Among 15 crystals of space group I-4m2 that contain arsenic, we seek one with a maximum zone-centre phonon frequency without LO shift of 221 cm⁻¹ within 10 cm⁻¹. The maximum zone-centre phonon frequency without LO shift is calculated for one candidate at a time with PET-OMat-S in UPET.

The candidates and their known mean atomic mass are listed as follows.

```
candidate   mean atomic mass (u)
In3AsP2                       80
AlGa2As3                      65
In5As2P3                      82
LaGaAs                        95
Bi2AsSeCl                    121
In2BSb2As                     93
Al5Sb3As2                     65
Al2InAsN2                     45
GaIn2SbAs2                    95
Al2InAs2N                     55
Al3Ga2As4N                    53
AlGa2As2N                     55
AlB2AsP2                      31
Al2InAsP2                     51
Ga3As2N5                      43
```

As earlier results for crystals of space group I-4m2 that contain arsenic show, candidates whose mean atomic mass is higher usually have a maximum zone-centre phonon frequency without LO shift that is lower. The search is steered by this trend.

1. The search starts with Al2InAsN2, which gives 529 cm⁻¹.
2. The result being too high, the search proceeds to LaGaAs, whose mean atomic mass of 95 u is higher. It returns 219 cm⁻¹.

This identifies the crystal sought, and no further candidates need to be examined.